Using LDA in Quantum ESPRESSO, I searched for the strain along [0001] under uniaxial stress at which MoP (WC type) has a Fermi velocity of 6.06 ×10⁵ m/s, with a tolerance of 0.02 ×10⁵ m/s. For this part of the report, the only settings that could be modelled were -2.4, -1.6, -0.8 and 0 %.

I started at 0 %, which gives 6.42 ×10⁵ m/s. The first run used the setting at one end of the available range, and the value it gave was too high. This meant that only the settings on one side of it were left to try, so the next run used -1.6 %, which gave 6.20 ×10⁵ m/s. The last two runs, joined by a straight line, point to about -2.62 %. At -2.4 %, the closest setting to that, the value is 6.07 ×10⁵ m/s. As this falls within the tolerance, no further runs were needed.